Tuning the lattice parameter b of TaNbO5 (C2/m) through the pressure

Which pressure brings the lattice parameter b of TaNbO5 (C2/m) to 7.784 Å, give or take 0.003 Å? The answer comes from PET-OMat-S calculations in UPET. No values are stored for settings other than 0, 2, 4 and 6 GPa.

The search opens with a run at 6 GPa, which gives 7.737 Å.

The value so far is too low. Since pressure usually shortens the lattice parameters, the next run uses 2 GPa, which gives 7.784 Å.

Since this lies within the tolerance of the target, no further runs are needed.